From a set of 11 crystals that contain niobium, a crystal with a volume per atom of 14.22 Å³, allowing a deviation of 0.50 Å³, is to be found. Each candidate is calculated individually in VASP at the PBE level. Known values of the mean atomic mass for the candidates are collected in the table below.

```
candidate,mean atomic mass (u)
Zr3NbTe2 (P6/mmm),104
NbCu2 (cubic Laves),73
Zr2NbN3 (R-3m),53
La2NbO5 (I4/m),56
ZrNb2N4 (P2/m),48
NbC4 (Im-3m),28
SmNb (Cmmm),122
NbSb (wurtzite),107
Nb2Te (P6/mmm),104
NbAl2F3 (R-3m),34
LiNbO3 (P6/mmm),30
```

In earlier results for crystals that contain niobium, the volume per atom is mostly larger when the mean atomic mass is higher. The selection of candidates is based on this. The first candidate is Zr3NbTe2, for which a volume per atom of 23.71 Å³ is obtained. This result is above the target, so a crystal with a lower mean atomic mass is taken next: NbAl2F3, whose mean atomic mass is 34 u. It gives 13.54 Å³. A higher mean atomic mass is sought in the next candidate because the last result lies below the target. This leads to Zr2NbN3, with 53 u, which gives 13.78 Å³. With this result inside the tolerance, the crystal is identified as the one sought, after three runs.